Crystals that contain silicon: picking a crystal by its density

The search covers 11 crystals that contain silicon. The goal is a density of 9.3 g/cm³ within 0.2 g/cm³, calculated for each candidate in turn with r2SCAN in the unnamed code. The table below lists the mean atomic mass of every candidate, which is already known.

```
candidate       structure  mean atomic mass (u)
TiNi4SiO8           F-43m                  31.3
ZrPtSi       half-Heusler                 104.8
HfNiSi2Ge2             C2                  73.1
CoMoSi2            P4/mmm                  52.8
SiC11                  Cm                  13.4
CaMn2Si4O12            C2                  23.9
SiSn2PbO8              P2                  50.1
Ti2NbMoSi4           Pmm2                  49.6
Pd2PtRuSi8           Pmm2                  61.1
TiSiGe               Fdd2                  49.5
ZrTiWSi6               P2                  54.6
```

Past results for crystals that contain silicon guide the search. In these crystals a higher mean atomic mass mostly means a higher density. You start with TiNi4SiO8, which gives 5.3 g/cm³. The result lies below the target. You move to a higher mean atomic mass and pick HfNiSi2Ge2 (73.1 u), which yields 7.8 g/cm³. A linear estimate from the last two results points to a mean atomic mass near 98.2 u. The closest remaining candidate is ZrPtSi (104.8 u), which yields 9.2 g/cm³. That matches the target of 9.3 g/cm³, and the search ends after three runs.